The question is at which share of Al replaced by Ti the density of Al (fcc) reaches 3.2 g/cm³, within 0.1 g/cm³. I answered it with PET-OMAD-S calculations in UPET. The set of possible settings is fixed: 0, 25, 50, 75 and 100 %.

A first calculation at 0 % returns 2.8 g/cm³. The opening run was at the limit of the settings and gave too low a value. All other settings are therefore on the same side, and 50 % came next. It returned 3.9 g/cm³.

Drawing a straight line through the last two results gives roughly 18 %. The next run is at 25 %, the nearest available setting, and gives 3.5 g/cm³. Settings 0 % and 25 % are neighbours, and their results enclose 3.2 g/cm³. Neither is close enough. The nearest result is 3.5 g/cm³, from 25 %. Drawing a straight line between the two, the target would be reached near 14 %.